To find the share of P replaced by As that brings the lattice parameter c of Ga2In4Sb3P3 (C2) to 6.00 Å, within a tolerance of 0.01 Å, a sequence of LDA calculations was run with CP2K. Only the settings 0, 33.3, 66.7 and 100 % are accessible to the calculations, which restricts the comparison to these points.

Starting at 33.3 %, one obtains 6.03 Å.

This value is too high, and since a single run cannot show which direction to take, a second run is made at 0 %, giving 6.00 Å. As this result falls within the tolerance around the target of 6.00 Å, the search stopped at this point.